Question: which of the 11 films that contain iodine reaches an electron affinity of 1.7 eV, within 0.1 eV? It is answered by calculating one candidate at a time with SCAN in VASP. All structures come from an earlier relaxation with PBEsol, a different method. Known band gaps of the candidates, from earlier calculations, are listed below.

```
candidate        crystal structure                   film  band gap (eV)
CsI(110)                 rock salt                 10.8 Å           4.19
Na4H2ICl(11-20)                  –  7 Å, I at the surface           3.88
KI(001)                  rock salt                 14.0 Å           4.70
Cs2ZrI6(111)                 Fm-3m                  6.7 Å           2.32
CsI3(010)                     Pnma                 13.6 Å           2.11
Cd2P3I(001)                   C2/c                  7.4 Å           0.34
KIO3(010)                   P2_1/m                  9.6 Å           3.72
Mg3H2I2Cl2(100)                  –  7 Å, I at the surface           2.87
LiIO3(10-10)                  P6_3                  4.7 Å           4.80
InI(001)                      Cmcm                 14.1 Å           1.85
Mg2AsI(11-20)                 P3m1                  4.1 Å           1.76
```

To choose the next candidate, use the trend seen earlier for films that contain iodine: those with a larger band gap mostly have a smaller electron affinity. Candidate one, KI(001), has an electron affinity of 1.3 eV. Below the target: a smaller band gap is needed, and CsI(110), at 4.19 eV, gives 1.2 eV. This is a step in the wrong direction: CsI(110) does not follow the rule of thumb, showing that band gap is not the only factor. The search continues. Since the value is too low, the search moves to a smaller band gap. The choice is Na4H2ICl(11-20) (3.88 eV), which gives 1.7 eV. Since this result meets the target within the tolerance, this crystal is the answer.